## Locating a target substitution energy among lithium-doped crystals

The search concerns 16 lithium-doped crystals, of which one with a substitution energy of −1.26 eV (within 0.10 eV) is wanted. Each substitution energy is calculated separately with PET-OMAD-S in UPET 0.3.1.

Values of the change in volume per atom, obtained in earlier calculations, are given for each candidate in the following table.

| candidate | crystal structure | defect | change in volume (%) |
|---|---|---|---|
| MoN | P6_3mc | Li-doped, cell of 32 atoms | −0.741 |
| ZnCu | CsCl type | Li-doped, cell of 32 atoms | −0.266 |
| Ca3As2P | P-62m | Li-doped, cell of 36 atoms | −0.683 |
| Mg | fcc | Li-doped, cell of 27 atoms | −0.318 |
| Mo | bcc | Li-doped, cell of 32 atoms | −0.650 |
| Al2Cu | P-3m1 | Li-doped, +2% biaxial strain in the (0001) plane, cell of 27 atoms | 1.045 |
| Ba3Al3Ga2 | P6_3/mmc | Li-doped, cell of 32 atoms | 0.781 |
| SrCd2As2 | P-3m1 | Li-doped, cell of 30 atoms | −0.659 |
| AlGaAu | I-4m2 | Li-doped, +4.5% biaxial strain in the (001) plane, cell of 24 atoms | −0.060 |
| HgS | zinc blende | Li-doped, cell of 32 atoms | −1.645 |
| Au5Sn | R32 | Li-doped, cell of 24 atoms | −0.827 |
| SnPb3Te4 | R3m | Li-doped, cell of 32 atoms | −0.668 |
| Mg2GaAgS4 | Pmn2_1 | Li-doped, cell of 32 atoms | −0.559 |
| WSi2 | I4/mmm | Li-doped, cell of 27 atoms | 0.189 |
| TiAlRu2 | Heusler | Li-doped, cell of 32 atoms | 0.203 |
| Al4Ni2AgRu | P4/mmm | Li-doped, cell of 32 atoms | −1.132 |

It is known from earlier results for lithium-doped crystals that the substitution energy is mostly higher when the change in volume per atom is larger. The search is directed accordingly. As the first candidate, Li-doped Al2Cu is calculated, and its substitution energy comes out as 0.02 eV. As the value is too high, Li-doped WSi2 is calculated next, its change in volume per atom being smaller at 0.189 %. The result is 2.18 eV. The value obtained for Li-doped WSi2 does not follow the expected tendency and moves away from the target. The change in volume per atom alone is thus not decisive, and the search proceeds. Since the target has been exceeded, Li-doped HgS is chosen for its smaller change in volume per atom of −1.645 %, and it gives −1.26 eV. The crystal sought is thus found after three runs.